At which biaxial strain in the (001) plane does the net spin moment per atom of Fe5Co2 (Fmmm) reach 2.31 μB, within 0.01 μB? Calculations with PBE in VASP 6.6.1 can answer this. Runs were possible at a fixed set of settings only. These were -2.4, -1.2, 0, +1.2 and +2.4 %.

A first calculation at -2.4 % gives 2.21 μB. A value that is too low at an end of the range leaves just one direction to go. So the search moves to -1.2 %. This run gives 2.24 μB.

Draw a straight line through the last two points. It reaches the target near +1.6 %. At +1.2 %, the nearest option, the result is 2.29 μB. A linear estimate puts the target at roughly +2.2 %. We try +2.4 %, the nearest setting, and get 2.31 μB. The target is reached, and the search ends after four runs.